The goal here is to find the pressure at which AlAuO2 (R-3m) has a lattice parameter c of 18.606 Å, within 0.020 Å. We answer this with PBE+D3, using CP2K 2026.2. Keep in mind that the settings are fixed in advance. Only 0, 1.5, 3 and 6 GPa can be used.

The search begins with a run at 3 GPa, which gives 18.766 Å.

At this point the value is too high. It is known that pressure usually shortens the lattice parameters, so the search moves to 6 GPa. The result there is 18.615 Å.

After two runs, we have our answer: at 6 GPa, the value is 18.615 Å.